Among 14 crystals that contain lead, we look for one with an elastic constant C13 of 52.2 GPa within 2.0 GPa. The elastic constant C13 is calculated for one candidate at a time with PBE in GPAW.

Previous calculations give the mean nearest-neighbour distance of all candidates. They are shown in the following table.

```
candidate   structure  mean nearest-neighbour distance (Å)
CdPbSe2          R-3m                               2.9370
Pb3SeS2         P-3m1                               3.0210
BaPbF4           R-3m                               2.6129
SnPbTe3           R3m                               3.0525
Si2Ge3Pb        I-4m2                               2.5048
PbAs2O6         P-31m                               1.9537
CdPb2Te3        P-3m1                               3.1699
CsPbBr2Cl      P4/mmm                               3.1729
GePb3           P-4m2                               2.8720
Si3PbC4          P3m1                               1.9254
Ba2ZrPbO6      P4/mmm                               2.2891
SiPbC2         P6_3mc                               1.9837
K2Si2Pb2O7        P-3                               1.9297
Ge2PbTe3        P-3m1                               3.0563
```

Earlier results for crystals that contain lead show that those with a larger mean nearest-neighbour distance mostly have a lower elastic constant C13. This guides the choice among the candidates.

For Ge2PbTe3, the first candidate, the elastic constant C13 is 30.5 GPa. This result is too low, so the next candidate should have a smaller mean nearest-neighbour distance. It is Si2Ge3Pb, with a mean nearest-neighbour distance of 2.5048 Å, and gives 37.2 GPa. Since the value is too low, SiPbC2 is taken next for its smaller mean nearest-neighbour distance of 1.9837 Å. The result is 52.3 GPa. This crystal is the one that was sought. Its value matches the target of 52.2 GPa within the tolerance.